**Finding the biaxial strain in the (0001) plane that gives InAlN2 (R3m) a chosen density**

Problem: find the biaxial strain in the (0001) plane for which the calculated density of InAlN2 (R3m) lies within 0.02 g/cm³ of 5.59 g/cm³. Method: PBEsol, in VASP 6.6.1. Only the following settings are available for runs: -3, -1.5, 0, +1.5 and +3 %.

A first calculation at -3 % yields 5.72 g/cm³.

Here stretching a crystal usually lowers its density. With the value so far too high, that places the next run at 0 %, and the result there is 5.47 g/cm³.

The linear estimate from the last two runs is about -1.4 %. The nearest setting we can use is -1.5 %, and it yields 5.59 g/cm³.

The value falls within the tolerance, so no further runs are needed. In all, the search took three runs.